We ask at which biaxial strain in its plane the film height of WMoS4 (single layer) reaches 3.003 Å, within 0.006 Å. We answer this with PBEsol calculations in GPAW. Calculations are available only at 0, +1.5, +3 and +6 %.

We begin with +3 %, which gives 3.063 Å.

The first value is too high. To learn which way to move, we run at +6 %. This gives 3.006 Å. With this result inside the tolerance, the search stops.